### Matching a target band gap among crystals that contain tantalum

Among 10 crystals that contain tantalum, one with a band gap of 2.13 eV, within 0.10 eV, was sought. Candidates were calculated one after another with mBJ, using VASP 6.6.1. The calculations used structures previously relaxed with PBEsol.

Each candidate's mean atomic mass had been known before the search and is given here.

| candidate | structure | mean atomic mass (u) |
|---|---|---|
| YTaO4 | P-4m2 | 56 |
| ScTaO4 | P-4m2 | 48 |
| TaAlO4 | Pbcn | 45 |
| TaCrO4 | I4_1md | 49 |
| NaTaS3 | R3c | 60 |
| Ta2O5 | Cmmm | 63 |
| LiTaO3 | R-3c | 47 |
| TaAgO3 | R-3c | 67 |
| LuScTa2O8 | P2 | 59 |
| KLiTa2Se6 | R3 | 88 |

Earlier results for crystals that contain tantalum showed that those with a higher mean atomic mass mostly had a smaller band gap, and this guided the choice of candidates. The search began with Ta2O5, which gave 3.57 eV. The value lay above the target, so TaAgO3, with a higher mean atomic mass (67 u), followed. It gave 2.29 eV. Since the value exceeded the target, the next candidate was KLiTa2Se6, with a higher mean atomic mass of 88 u. Its result was 0.51 eV. The search stopped at this point. Its guiding rule, applied to the results obtained so far, pointed to a mean atomic mass between 67 u and 88 u. No untried candidate had a mean atomic mass in that interval. The nearest value found was 2.29 eV, for TaAgO3.